The question is this. At what biaxial strain in the (110) plane does the Fermi velocity of AlRu (CsCl type) reach 6.82 ×10⁵ m/s, within 0.02 ×10⁵ m/s? We answer it with HSE06 calculations in the unnamed code. The available settings are -1.6, -0.8, 0, +0.8 and +1.6 %. No others can be run.

Run one, at +1.6 %, returns 6.60 ×10⁵ m/s. The first setting was the outermost one available. Its value was too low. So the remaining choices all lie on one side. We try +0.8 % next and obtain 6.68 ×10⁵ m/s. Fit a straight line to the last two points. It meets the target at about −0.60 %. So the next run is at −0.8 %, the nearest setting, and gives 6.82 ×10⁵ m/s. The result falls within the tolerance. No further runs are needed.